This search looks for the biaxial strain in the (110) plane that brings the electron mean free path at 300 K of W (bcc) to 17.60 nm within 0.08 nm, using the unnamed code with r2SCAN. Calculations are possible at 0, +0.75, +1.5 and +2.25 %, and at no other settings.

At 0 %, the first calculation comes out at 19.30 nm. With the first run at the end of the range already too high, every remaining candidate lies on one side. The workflow picks +1.5 % and obtains 18.24 nm. A straight line through the last two runs reaches the target at about +2.41 %. The nearest available setting is +2.25 %, which gives 17.60 nm. Since the value is within the tolerance, the workflow stops at this point.